### Tuning the volume per atom of Ge2TeS (Cm) through the biaxial strain in the (100) plane

The aim is to find the biaxial strain in the (100) plane at which the volume per atom of Ge2TeS (Cm) reaches 22.18 Å³, within 0.03 Å³. Calculations with PBEsol in Quantum ESPRESSO 7.5 are used to answer this. Runs can be performed at -3, -2, -1 and 0 %, and at no settings in between.

The first run, at 0 %, gives 22.78 Å³. At this point the result is too high. It is known that stretching a crystal usually gives it more volume. This points the search toward -1 %, where the value is 22.55 Å³.

A linear estimate from the last two results places the target near -2.6 %, so the next run is at -3 %, the closest available setting. It yields 22.18 Å³. This meets the target of 22.18 Å³: at -3 %, the value is 22.18 Å³, reached after three runs.